Here the search runs over crystals, not settings: 11 antimony-doped crystals that contain sulfur, each calculated in turn with PBE+D3(BJ) in VASP, until one has a substitution energy of 2.205 eV within 0.200 eV.

Each candidate's change in volume per atom is known from earlier calculations and is shown below.

```
candidate	crystal structure	defect	change in volume (%)
MoSnSe2S2	P3m1	Sb-doped, cell of 24 atoms	2.1
TiSeS	P-6m2	Sb-doped, cell of 24 atoms	2.1
WMo3S8	Imm2	Sb-doped, cell of 24 atoms	3.6
W3MoS8	Pmm2	Sb-doped, cell of 24 atoms	2.5
MoSnS4	P-6m2	Sb-doped, cell of 24 atoms	0.3
TaMo3Te2S6	P-6m2	Sb-doped, cell of 36 atoms	-0.4
Ga4Se3S	P3m1	Sb-doped, cell of 32 atoms	1.0
ReMoSeS3	P3m1	Sb-doped, −3% biaxial strain in the (0001) plane, cell of 24 atoms	0.3
NbMoS4	Pmma	Sb-doped, cell of 24 atoms	3.0
Pd3P2S8	P-3m1	Sb-doped, cell of 26 atoms	2.8
Ga3InSe2S2	P3m1	Sb-doped, cell of 32 atoms	0.6
```

We can use a trend from earlier results: in antimony-doped crystals that contain sulfur, a larger change in volume per atom usually comes with a higher substitution energy.

1. Starting with Sb-doped MoSnS4, we get a substitution energy of 0.833 eV.
2. Since the value is too low, the next candidate has a larger change in volume per atom: Sb-doped Ga4Se3S with 1.0 %, giving 2.137 eV.

That matches 2.205 eV closely enough, and we have found our crystal.